This study searches among 11 crystals of four elements for one with a bulk modulus of 57 GPa, to within 6 GPa, calculating candidates one by one with PET-OMat-S in UPET.

The table below gives the volume per atom of each candidate, taken from earlier calculations.

| candidate | volume per atom (Å³) |
|---|---|
| ScAl2GaN4 (Pm) | 11.84 |
| La2SnPbS6 (P2_1/c) | 25.77 |
| In4SbAsP2 (C2) | 29.60 |
| MgZn2Cd2S5 (R3m) | 23.10 |
| Ti2Mo2Si3Ge (Pm) | 15.30 |
| MnZnCd2O4 (P3m1) | 15.15 |
| ZrHfCo4Si4 (Cmmm) | 13.46 |
| ZrNb4VN6 (P3m1) | 10.90 |
| MnZnNiO4 (Imma) | 10.60 |
| TiVMnCo (P4mm) | 12.49 |
| NbGaRhRu (P4mm) | 15.06 |

Among crystals of four elements, a larger volume per atom has mostly gone together with a lower bulk modulus in earlier results, and the search uses this as a guide.

1. The search starts with ZrNb4VN6. Its calculated bulk modulus is 249 GPa.
2. As the result exceeds the target, we turn to a crystal with a larger volume per atom, namely In4SbAsP2 (29.60 Å³), which yields 48 GPa.
3. Since the last result is too low, La2SnPbS6 is chosen next for its smaller volume per atom of 25.77 Å³. The calculation gives 52 GPa.

This crystal is therefore the one that was looked for, and the search ends here.